The task is to find which of 12 crystals that contain phosphorus has a minimum direct gap of 1.081 eV, within 0.100 eV. We calculate the minimum direct gap for one candidate at a time with AM05 in SIESTA 5.4.2. We did not relax the structures with the same method. They had already been relaxed with r2SCAN.

For every candidate, the mean atomic mass is known beforehand and listed here.

```json
[
  {"candidate": "Al4GaAsP4 (R3m)", "mean atomic mass (u)": 37.6},
  {"candidate": "Ca2PI (R-3m)", "mean atomic mass (u)": 59.5},
  {"candidate": "BaHfP2O8 (P-3m1)", "mean atomic mass (u)": 42.1},
  {"candidate": "ZnGeP2 (I-42d)", "mean atomic mass (u)": 50.0},
  {"candidate": "OsP2 (Pnnm)", "mean atomic mass (u)": 84.1},
  {"candidate": "Sr2InPO6 (P4/mmm)", "mean atomic mass (u)": 41.7},
  {"candidate": "Ga2InP3 (P6_3mc)", "mean atomic mass (u)": 57.9},
  {"candidate": "Al7Sb2As4P (R3m)", "mean atomic mass (u)": 54.5},
  {"candidate": "BP (zinc blende)", "mean atomic mass (u)": 20.9},
  {"candidate": "CsP2H5O8 (P-1)", "mean atomic mass (u)": 20.5},
  {"candidate": "GaAlP2 (Pmc2_1)", "mean atomic mass (u)": 39.7},
  {"candidate": "B6PN5 (Cm)", "mean atomic mass (u)": 13.8}
]
```

Among crystals that contain phosphorus, a higher mean atomic mass mostly goes with a smaller minimum direct gap, according to earlier results. That helps us decide which candidate to try.

We start with BaHfP2O8, which gives 4.395 eV.

That is too high, so we move to a crystal with a higher mean atomic mass: OsP2, at 84.1 u. It gives 1.041 eV.

That matches the target within the tolerance, and the search ends with this crystal.